We used VASP with rev-vdW-DF2 to work out which biaxial strain in the (0001) plane gave NbWSeS3 (P3m1) a mean nearest-neighbour distance of 2.456 Å, allowing 0.002 Å either way. Only the settings -1.5, 0, +1.5 and +3 % are admissible for the calculations.

We started at 0 % and got 2.467 Å.

Since stretching a crystal usually moves its atoms apart, and our value was too high, we went to −1.5 % next. It came out at 2.457 Å.

That fell inside the tolerance, and we were done after two runs.